We look for a crystal with a formation energy of −0.565 eV/atom, allowing 0.100 eV/atom, among 11 crystals of four elements. One candidate at a time is calculated with PBEsol in SIESTA 5.4.2. The following table collects the volume per atom of the candidates from earlier calculations.

| candidate | volume per atom (Å³) |
|---|---|
| Cd6TeSe4S (P3m1) | 28.73 |
| Zr2SnPb3O9 (Cm) | 14.33 |
| Mg2GaAgS4 (Pmn2_1) | 22.22 |
| Ca3TiAs2C (P-6m2) | 22.27 |
| TaAl7CuW2 (Cm) | 14.91 |
| AlGaPN (P3m1) | 15.23 |
| HfNbCN (P-6m2) | 13.28 |
| Ca3CdI2N2 (Cmm2) | 27.72 |
| Na4SrSeC (P-6m2) | 24.19 |
| LaYSi2O7 (C2) | 13.58 |
| ScAl2InO6 (P-3m1) | 10.74 |

To choose among the candidates, we use what earlier results for crystals of four elements show: a larger volume per atom mostly comes with a higher formation energy.

The search starts with LaYSi2O7, which gives −3.272 eV/atom. Since the result lies below the target, we turn to a crystal with a larger volume per atom. This is Ca3CdI2N2, at 27.72 Å³, and it gives −1.036 eV/atom. That is too low, so the next candidate has a larger volume per atom: Cd6TeSe4S, with 28.73 Å³. It gives −0.512 eV/atom. That is within the tolerance of the target, and this crystal is the one we wanted.